Which of the crystals of space group P-3m1 has the wanted minimum direct gap

This search goes through 10 crystals of space group P-3m1 to find one with a minimum direct gap of 3.029 eV, within 0.200 eV. Candidates are calculated one by one with r2SCAN, using GPAW 26.7.0. The crystal structures were relaxed beforehand with a different method, PBE. For every candidate, the mean atomic mass is already known. It is listed in the table below.

```
candidate	mean atomic mass (u)
Ge2PbSe3	98
Sc2GaInO6	37
AlGa2N3	35
AlGa3Cu4O8	39
YScF6	31
Cs2PtC2	97
LaSc2N3	45
Si2Sn	58
K3LiCr2O8	25
Rb2ZrF6	42
```

To decide which candidate to try, we use what is known about crystals of space group P-3m1. Earlier results show that those with a higher mean atomic mass mostly have a smaller minimum direct gap.

We start with AlGa3Cu4O8, which gives 2.094 eV. Too low. Following the rule of thumb, we pick YScF6, with a lower mean atomic mass of 31 u. The result is 6.390 eV. Linear estimate from the last two results: mean atomic mass about 37 u. The nearest remaining candidate, Sc2GaInO6 at 37 u, gives 2.513 eV. Linear estimate: a mean atomic mass of about 36 u. Nearest candidate left: AlGa2N3, with 35 u. Result: 2.981 eV. This matches the target of 3.029 eV within the tolerance, so this crystal is the one we are looking for.